This search covers 13 crystals that contain gallium. We seek a density of states near the Fermi level of 0.41 states/eV per atom within 0.01 states/eV per atom. Each candidate is calculated in turn with rev-vdW-DF2 in Quantum ESPRESSO.

Earlier calculations provide the following values of mean nearest-neighbour distance.

```
candidate   structure  mean nearest-neighbour distance (Å)
GaGe2BiTe5       P3m1                                2.942
GaBAsN           P3m1                                2.095
GaInGe2Te5        R3m                                2.864
YGaGe2Te5         R3m                                2.887
GaBSbN           P3m1                                2.190
GaCBr           P-3m1                                2.078
Ga2SbBr         P-6m2                                2.680
GaNi        CsCl type                                2.506
GaTe             R-3m                                2.567
Ga2BiBr         P-6m2                                2.713
AlGaB2N4         P3m1                                1.702
Ga2PN            Amm2                                1.966
GaCCl           P-3m1                                2.015
```

The choice follows a trend from earlier results for crystals that contain gallium: where the mean nearest-neighbour distance is larger, the density of states near the Fermi level is mostly higher.

The search begins with YGaGe2Te5, which gives 0.36 states/eV per atom. Since the value is too low, we try GaGe2BiTe5. Its mean nearest-neighbour distance of 2.942 Å is larger. The result is 0.41 states/eV per atom. The result is close enough to 0.41 states/eV per atom, so this is the crystal looked for.